Using optB88-vdW in SIESTA, we calculate the formation energy of 15 crystals that contain lanthanum one at a time until one comes to -1.017 eV/atom, within 0.100 eV/atom. The table below gives the mean nearest-neighbour distance for each candidate, as obtained in earlier calculations.

| candidate | structure | mean nearest-neighbour distance (Å) |
|---|---|---|
| LiLaZn4Ge4 | P4mm | 2.650 |
| LaAlSi | P-6m2 | 2.751 |
| LaY2ScO6 | Cm | 2.210 |
| La2Cd3Pt3 | Amm2 | 2.918 |
| La2Zn3Pt3 | Amm2 | 2.743 |
| La2In3Pt3 | Amm2 | 2.929 |
| La2ZnP2Te | P-6m2 | 2.648 |
| KLaTa2O6 | Fm-3m | 2.186 |
| KLaHfTiO6 | Pm | 2.116 |
| La2Ag3Pt3 | Amm2 | 2.897 |
| La3ScO6 | R3 | 2.224 |
| La2Hg3Pt3 | Amm2 | 2.938 |
| BaSrLaRuO6 | R3 | 2.153 |
| La2AuPt | Amm2 | 3.088 |
| LaTaN2O | Fmmm | 2.161 |

For crystals that contain lanthanum, earlier results suggest that the formation energy is mostly higher where the mean nearest-neighbour distance is larger. We let this guide the search.

1. The first candidate is LiLaZn4Ge4, and its formation energy comes out as -0.245 eV/atom.
2. The result is above the target, so we pick a crystal with a smaller mean nearest-neighbour distance. La2ZnP2Te, at 2.648 Å, gives -1.021 eV/atom.

This is the crystal we were looking for, and the search ends here.